Among 13 crystals of three elements, I looked for one with a formation energy of -2.07 eV/atom within 0.10 eV/atom, calculating the formation energy with SevenNet-0+D3(BJ) in SevenNet 0.13.0 for one candidate at a time.

Table 1 lists the mean nearest-neighbour distance of each candidate, taken from earlier calculations.

```
candidate  structure  mean nearest-neighbour distance (Å)
AuBS2          I-42d                               2.0619
BiTeCl        P6_3mc                               2.9974
ZrHfI8            P2                               2.7857
Si2GeO6         C222                               1.6322
ZnSnSe2          R3m                               2.5598
HfNbO4          C2/m                               1.9770
LuGaO3          C2/m                               1.9164
Bi3AsO7          P-1                               2.0107
Al2InN3         Immm                               2.0313
Li2GeO3       Cmc2_1                               1.8148
SnSiO4            P2                               1.7197
NbGaO4          C2/m                               1.9035
Al2AsP           R3m                               2.3792
```

For crystals of three elements, previous results indicate that the formation energy is mostly higher when the mean nearest-neighbour distance is larger. This guided my selection. The search opened with ZrHfI8, which yielded -1.27 eV/atom. This is too high, so I turned to a crystal with a smaller mean nearest-neighbour distance: ZnSnSe2, whose mean nearest-neighbour distance is 2.5598 Å. It gave -0.42 eV/atom. The calculation for ZnSnSe2 departs from the rule of thumb, moving away from the target. Other factors besides the mean nearest-neighbour distance evidently play a role. I proceeded with the search. Since the result is above the target, the next candidate was Li2GeO3, with a smaller mean nearest-neighbour distance of 1.8148 Å. This gave -2.08 eV/atom. This agrees with -2.07 eV/atom within the tolerance, so no further candidates needed to be examined.